### Searching crystals that contain oxygen for a target bulk modulus

Out of 12 crystals that contain oxygen, we want one whose bulk modulus comes to 60.56 GPa, with a tolerance of 4.00 GPa. The bulk modulus is computed with PBE in the unnamed plane-wave code, one candidate after another.

Earlier calculations give the volume per atom for each of the candidates, as listed below.

\begin{tabular}{lr}
\hline
candidate & volume per atom (Å³) \\
\hline
LiLaZrTiO6 (P2/m) & 12.7 \\
HfGe2SnO8 (Cm) & 12.5 \\
ZrHf2SnO8 (Cm) & 14.4 \\
ZrGeO4 (Cmmm) & 11.5 \\
LaZnSbO (P4/nmm) & 21.8 \\
BaEu3O4 (Pm-3m) & 17.7 \\
NaNbO3 (R-3) & 13.3 \\
Lu2Si3N4O3 (P-42\_1m) & 11.7 \\
Ba2NaRuO6 (Fm-3m) & 14.4 \\
Sr2HfPbO6 (Fm-3m) & 14.9 \\
ZnCd3O4 (Pm-3m) & 12.8 \\
Sr2NbBiO6 (Amm2) & 23.9 \\
\hline
\end{tabular}

Within crystals that contain oxygen, earlier results link the two properties. Crystals with a larger volume per atom mostly have a lower bulk modulus, and we pick the next candidate with this in mind.

For Sr2NbBiO6, the first crystal we try, the result is 39.06 GPa. To bring the result up, we choose LaZnSbO, whose volume per atom of 21.8 Å³ is smaller. Its result is 59.15 GPa. With this result, the crystal we were after has been found.